### Picking one of the crystals of space group P-1 by its mean nearest-neighbour distance

The question here is which of 11 crystals of space group P-1 has a mean nearest-neighbour distance of 2.50 Å, within 0.05 Å, where the mean nearest-neighbour distance is calculated with SevenNet-l3i5+D3(BJ) in SevenNet one candidate at a time.

Below, each candidate is shown with its mean atomic mass, known beforehand.

| candidate | mean atomic mass (u) |
|---|---|
| Zr2HfTiO8 | 45 |
| Ca4Hf3SnO12 | 50 |
| H3C4S2NO | 13 |
| NbS2Br2 | 63 |
| Ca4HfSn3O12 | 44 |
| Al2PO5 | 21 |
| SiH22C16Br6N2F2 | 16 |
| MoTe4Br | 114 |
| CrBr2 | 71 |
| In2PO5 | 43 |
| SiGe2SnO8 | 35 |

Among crystals of space group P-1, a higher mean atomic mass has mostly gone together with a larger mean nearest-neighbour distance in earlier results. We use this to choose the next candidate.

Starting with SiH22C16Br6N2F2, the mean nearest-neighbour distance is 1.31 Å. Below target. The next choice is CrBr2, with a higher mean atomic mass of 71 u. Its result is 2.52 Å. This is the crystal we were looking for, so the search ends here, after two runs.